To find out at which biaxial strain in the (001) plane the density of TiO (C2/m) equals 4.940 g/cm³ within 0.009 g/cm³, a series of PBE runs was made in CP2K. Keep in mind that results exist only at -3, -2, -1 and 0 %.

At 0 %, the first result is 4.878 g/cm³.

So far the result is too low. We know that stretching a crystal usually lowers its density, so the search moves to -1 %. That run gives 4.938 g/cm³. This is close enough to the target of 4.940 g/cm³, and the search ends after two runs.